## A crystal with the wanted elastic constant C11 among crystals of space group R3m that contain nitrogen

To find an elastic constant C11 of 282 GPa within 10 GPa among 12 crystals of space group R3m that contain nitrogen, we calculated the candidates one at a time with PET-OMat-S in UPET. From earlier calculations, the candidates have the following values of formation energy:

| candidate | formation energy (eV/atom) |
|---|---|
| Zr2Ti2VN5 | -1.591 |
| In4As2PN | -0.017 |
| CrMoCN | -0.141 |
| Ti6VC2N5 | -1.425 |
| Al2Ga3P4N | -0.418 |
| ZnGeN2 | -0.073 |
| Y2Sc2InN5 | -1.411 |
| HfCrCN | -0.769 |
| YSc3AlN5 | -1.695 |
| AlGa2BN4 | -0.675 |
| HfVCN | -1.043 |
| Y3Sc3GaN7 | -1.555 |

For crystals of space group R3m that contain nitrogen, earlier results point to a rule: a higher formation energy usually means a lower elastic constant C11. That guides the choice of candidates.

A first calculation for Ti6VC2N5 gives an elastic constant C11 of 477 GPa. Since that is too high, we pick Al2Ga3P4N, whose formation energy is higher at -0.418 eV/atom. Its result is 145 GPa. From the last two results, a straight line suggests a formation energy of roughly -0.834 eV/atom. We try HfCrCN (-0.769 eV/atom), the nearest remaining, and get 432 GPa. Going by a linear estimate through the last two results, the target needs a formation energy of about -0.586 eV/atom. Next is AlGa2BN4, closest at -0.675 eV/atom, which gives 276 GPa. That fits, so the search stops with this crystal.